Using r2SCAN+D3(BJ) in the unnamed plane-wave code, I looked for the biaxial strain in the (11-20) plane that brings the band gap of ZnGeO3 (R-3) to 3.20 eV, to within 0.02 eV. Before these calculations, the structures had been relaxed with r2SCAN. Keep in mind that we can run it at -1.5, 0, +1.5 and +3 %, and at no other setting.

Starting at +3 %, the result was 2.89 eV. Next comes +1.5 %, with a result of 3.04 eV. The reason for this choice is that the first run, at an end of the available settings, gave a value that was too low, which leaves only one side open. A straight line through the last two runs reaches the target at about -0.1 %. The nearest setting available is 0 %, which gave 3.19 eV. This result is close enough to 3.20 eV, so no further runs are needed. The search took three runs in total.